# A crystal with a target density among crystals of the CsCl type

Which of 12 crystals of the CsCl type has a density of 12.8 g/cm³, within 0.3 g/cm³? I worked through them one at a time with SevenNet-0 calculations in SevenNet.

The mean atomic mass is already known for every candidate, as listed below.

```
candidate  mean atomic mass (u)
RbF                       52.23
FeNi                      57.27
ScCu                      54.25
MnNi                      56.82
ZrNi                      74.96
TiRu                      74.47
MnRh                      78.92
HfIr                     185.36
VFe                       53.39
ZrIr                     141.72
VMn                       52.94
ZnNi                      62.04
```

For crystals of the CsCl type, earlier results show that those with a higher mean atomic mass mostly have a higher density, so I used that to guide the choice.

First I calculated ZnNi and got 8.6 g/cm³.

To bring the value up, ZrIr is chosen for its higher mean atomic mass (141.72 u). Result: 12.9 g/cm³.

This crystal is the one I was searching for.